The aim is to find, among 10 crystals that contain tin, one with a minimum direct gap of 3.07 eV (tolerance 0.08 eV). Each candidate is calculated in turn with HSE06 in the unnamed code. Geometries come from an earlier relaxation with rVV10. The mean atomic mass of each candidate is already known:

```json
[
  {"candidate": "SnO (wurtzite)", "mean atomic mass (u)": 67.4},
  {"candidate": "GeSnO4 (P-3m1)", "mean atomic mass (u)": 42.6},
  {"candidate": "GeSnBi4S8 (C2/m)", "mean atomic mass (u)": 91.7},
  {"candidate": "GeSnO2 (P4mm)", "mean atomic mass (u)": 55.8},
  {"candidate": "ZrSnSeS3 (P3m1)", "mean atomic mass (u)": 64.2},
  {"candidate": "GeSnTeSe (R3m)", "mean atomic mass (u)": 99.5},
  {"candidate": "GeSnSeS3 (P3m1)", "mean atomic mass (u)": 61.1},
  {"candidate": "CdSn5S6 (Cmm2)", "mean atomic mass (u)": 74.9},
  {"candidate": "Ge4SnTe4S (R3m)", "mean atomic mass (u)": 95.2},
  {"candidate": "SnSeS (Cm)", "mean atomic mass (u)": 76.6}
]
```

For crystals that contain tin, previous results show a trend: higher mean atomic mass, mostly smaller minimum direct gap. The choice of candidates follows it. The calculated minimum direct gap of GeSnSeS3, the first candidate, is 1.17 eV. Too low. Moving to a lower mean atomic mass, I ran GeSnO4 (mean atomic mass 42.6 u) and got 3.06 eV. This crystal meets the target within the tolerance. Total: two runs.